Finding the biaxial strain in the (100) plane that gives Zr2TeN (Pmm2) a chosen density

Our goal: tune the biaxial strain in the (100) plane until the density of Zr2TeN (Pmm2) comes to 7.631 g/cm³, to within 0.030 g/cm³. Each run is a PBE calculation done in VASP. Keep in mind that runs are possible only at -3, -1.5, 0, +1.5 and +3 %, and at no other setting.

At 0 %, our first calculation comes out at 7.280 g/cm³. The result is too low. It helps to recall that stretching a crystal usually lowers its density. Following that, we try -1.5 %, which gives 7.464 g/cm³.

Putting a straight line through the last two results puts the target at roughly -2.9 %. The closest setting is -3 %, and there we get 7.650 g/cm³. Close enough, so no further runs are needed.